We seek the strain along [0001] under uniaxial stress at which Mo2TeSe3 (P3m1) has a transverse strain of 0.07 %, to within 0.01 %, and determine it with LDA calculations in SIESTA. Calculations are available only at the following settings: -1.5, -0.75, +0.75 and +1.5 %.

We begin at −1.5 % and obtain 0.13 %. It helps here to recall that a crystal that is stretched in one direction usually shrinks across it. The value obtained so far is too high, so the next run uses −0.75 %, on the side this indicates, and yields 0.06 %. That is within the tolerance, and the search stops here. For completeness, interpolation between the runs gives about −0.857 % for exactly 0.07 %.